We look for the pressure that brings the mean nearest-neighbour distance of Ni2HgSi (P4/mmm) to 2.468 Å, to within 0.003 Å, with PET-OMat-S calculations run in UPET 0.3.1. Runs can be done only at 0, 4, 8, 12 and 16 GPa.

The first run, at 0 GPa, gives 2.495 Å.

The current result is too high. Because pressure usually brings the atoms closer together, the step goes to 4 GPa. It gives 2.480 Å.

A straight line through the last two results points to roughly 7.2 GPa. We take 8 GPa, the nearest setting available, and get 2.466 Å.

The result is close enough to 2.468 Å, and the search ends here.